Finding the pressure that gives FeCoAgPb (F-43m) the wanted Fermi velocity

Here the target is a Fermi velocity of 3.201 ×10⁵ m/s for FeCoAgPb (F-43m), within 0.050 ×10⁵ m/s, and the quantity we vary is the pressure. Calculations are done with PBE in VASP 6.6.1. Keep in mind that calculations are available only at 0, 3, 6 and 12 GPa, so the answer has to be one of these settings.

At 0 GPa, the first calculation yields 2.966 ×10⁵ m/s. A value that is too low at an extreme setting leaves only one direction open. Accordingly, 3 GPa was examined next, and it gave 3.209 ×10⁵ m/s. This meets the target of 3.201 ×10⁵ m/s within the tolerance, so no further runs are needed.